# Screening crystals that contain titanium for a chosen formation energy

Out of 9 crystals that contain titanium, which has a formation energy of -0.560 eV/atom, within 0.040 eV/atom? I computed candidates one after another with PET-OMat-S in UPET 0.3.1. Previous calculations provide the mean nearest-neighbour distance for each candidate, listed below.

| candidate | structure | mean nearest-neighbour distance (Å) |
|---|---|---|
| TiCo2MoSi2 | P2_1/m | 2.3741 |
| TiAlIn4As5P | Cm | 2.5599 |
| TiNbAl3Co3 | P-4m2 | 2.6442 |
| Ti2Nb3CrN6 | P3m1 | 2.1392 |
| Ti3TaMn4 | C2/m | 2.5845 |
| Ti2VCN2 | P3m1 | 2.0935 |
| TiZn3 | Fm-3m | 2.6895 |
| TiWPS | P-6m2 | 2.4548 |
| TiNb2CrN4 | P2/m | 2.1216 |

Going by past results for crystals that contain titanium, those with a larger mean nearest-neighbour distance mostly show a higher formation energy, and the candidate is chosen accordingly.

I started with TiCo2MoSi2. Its formation energy comes out as -0.680 eV/atom. As the value fell short of the target, TiWPS, whose mean nearest-neighbour distance is larger at 2.4548 Å, was calculated next and gave -0.543 eV/atom. It matches -0.560 eV/atom, which ends the search after two runs.